# Tuning the in-plane stress of MgS (P6_3mc) by biaxial strain in the (0001) plane

To pin down the biaxial strain in the (0001) plane at which MgS (P6_3mc) had an in-plane stress of 1.2 GPa, within 0.2 GPa, a series of LDA runs was made in VASP. Only a fixed set of settings was available for the simulations: -2.4, -1.2, +1.2 and +2.4 %.

A first calculation at -1.2 % yielded -1.2 GPa. The value so far was too low. Since more stretching needs more tensile stress, the next run used +1.2 %, which gave 1.2 GPa. With that, the target of 1.2 GPa was met, and the search stopped.